The aim is to find, among 11 crystals of space group P4/mmm that contain carbon, one whose longitudinal speed of sound comes to 7.43 km/s, within 0.05 km/s. I ran r2SCAN in VASP for one candidate at a time.

The mean atomic mass of each candidate was already known. I list it below.

```json
[
  {"candidate": "Zr2CN", "mean atomic mass (u)": 52.12},
  {"candidate": "TaMoC2", "mean atomic mass (u)": 75.23},
  {"candidate": "Zr2PC", "mean atomic mass (u)": 56.36},
  {"candidate": "ZrAlC2", "mean atomic mass (u)": 35.56},
  {"candidate": "ZrTiCN", "mean atomic mass (u)": 41.28},
  {"candidate": "ZrNbCN", "mean atomic mass (u)": 52.54},
  {"candidate": "ZrMoCN", "mean atomic mass (u)": 53.30},
  {"candidate": "NbMoC2", "mean atomic mass (u)": 53.22},
  {"candidate": "TaVC2", "mean atomic mass (u)": 63.98},
  {"candidate": "HfCrC2", "mean atomic mass (u)": 63.63},
  {"candidate": "TaNbC2", "mean atomic mass (u)": 74.47}
]
```

Among crystals of space group P4/mmm that contain carbon, the earlier calculations mostly pair a higher mean atomic mass with a lower longitudinal speed of sound. I applied this rule only to crystals of space group P4/mmm that contain carbon when choosing the next candidate. First I calculated ZrNbCN and got 8.39 km/s. To bring the value down, I turned to a crystal with a higher mean atomic mass. That was TaVC2, at 63.98 u, which gave 7.77 km/s. From a linear estimate through the last two results, the target lies near a mean atomic mass of 70.25 u. The closest remaining candidate is TaNbC2, at 74.47 u. It gave 7.40 km/s. The value is close enough to 7.43 km/s, so this crystal is the one I wanted, found after three runs.